To find which of 9 crystals of space group C222_1 has an effective hole mass of 0.9 mₑ within 0.1 mₑ, we run PBEsol calculations in the unnamed code, one candidate at a time. For reference, the following table lists the minimum direct gap of each candidate, taken from earlier calculations.

| candidate | minimum direct gap (eV) |
|---|---|
| NaLiAl2S4 | 3.420 |
| SiSe2 | 1.894 |
| NaLiIn2Se4 | 1.464 |
| SiS2 | 2.591 |
| NaLiGa2Se4 | 1.892 |
| NaLiAl2Se4 | 2.519 |
| AlGaInP3 | 1.478 |
| AlGa2AsP2 | 1.355 |
| AlGaInAs3 | 0.518 |

Earlier work on crystals of space group C222_1 suggests a helpful rule for them: where the minimum direct gap is larger, the effective hole mass is mostly larger as well. This guides the choice.

Starting with SiS2, the calculation gives 1.9 mₑ. The last result is too high, which points to a crystal with a smaller minimum direct gap. For AlGa2AsP2, with 1.355 eV, we get 0.2 mₑ. A linear estimate from the last two results points to a minimum direct gap near 1.864 eV. The nearest remaining candidate is NaLiGa2Se4, at 1.892 eV, which yields 0.6 mₑ. A straight line through the last two results puts the target at a minimum direct gap of about 2.295 eV. Of the remaining candidates, NaLiAl2Se4 (2.519 eV) comes closest, and it gives 0.9 mₑ. This crystal fits the target of 0.9 mₑ, which ends the search.